Among 12 crystals that contain magnesium, the search looks for a Debye temperature of 341 K, allowing 20 K. Each candidate is calculated separately with PBEsol in Quantum ESPRESSO. The following table gives the mean atomic mass of each candidate, known before the search.

| candidate | structure | mean atomic mass (u) |
|---|---|---|
| MgHgSe2 | P3m1 | 96 |
| MgGa2GeN4 | I-4 | 37 |
| Ca2MgSbN | P4/mmm | 48 |
| MgCdTe2 | P3m1 | 98 |
| Mg3PbSe4 | P-43m | 74 |
| Rb2MgF4 | I4/mmm | 39 |
| MgCd2F6 | P-3m1 | 40 |
| MgZn5Se6 | P3m1 | 69 |
| Y2MgS4 | spinel | 47 |
| MgSiAs2 | Pna2_1 | 51 |
| MgSc2O4 | R3m | 25 |
| MgGeO2 | R-3m | 32 |

Previous results on crystals that contain magnesium indicate that the Debye temperature is mostly lower when the mean atomic mass is higher. This trend directs the search. First, MgHgSe2 is calculated. Result: 170 K. The result falls short of the target. Next comes Mg3PbSe4, whose mean atomic mass is lower at 74 u. Result: 112 K. Contrary to the rule of thumb, Mg3PbSe4 lies further from the target. Factors other than the mean atomic mass play a part. The search goes on. Since the value is below the target, the search moves to a lower mean atomic mass. MgCd2F6, at 40 u, yields 328 K. With this result inside the tolerance, the crystal is identified and the search is complete after three runs.